Among 14 crystals of space group I4/mmm, a crystal with a minimum optical phonon frequency of 121.52 cm⁻¹, within 5.00 cm⁻¹, is sought. Each candidate is calculated in turn with PBEsol using the unnamed code.

Previously calculated values of bulk modulus are as follows.

| candidate | bulk modulus (GPa) |
|---|---|
| V7Cu | 194.67 |
| Hf2Nb2C3 | 238.20 |
| AgAuSn | 99.27 |
| TaAl3 | 138.98 |
| NbMo2 | 247.45 |
| Pb3SeS2 | 57.42 |
| V8Cr | 204.65 |
| GaNi7P2 | 209.18 |
| W4Mo3 | 305.26 |
| PtRhRu2 | 320.84 |
| Ti2GaCu | 137.15 |
| Al3W2 | 163.68 |
| InNiSn | 87.53 |
| TaV6 | 197.74 |

The choice of candidates follows a trend seen in earlier results for crystals of space group I4/mmm, where a higher bulk modulus mostly goes with a higher minimum optical phonon frequency.

Candidate 1 is AgAuSn, and the result is 39.33 cm⁻¹. This is below the target, so the next candidate has a higher bulk modulus: GaNi7P2, with a bulk modulus of 209.18 GPa. It gives 119.24 cm⁻¹. This crystal therefore meets the criterion, and the search stops after two runs.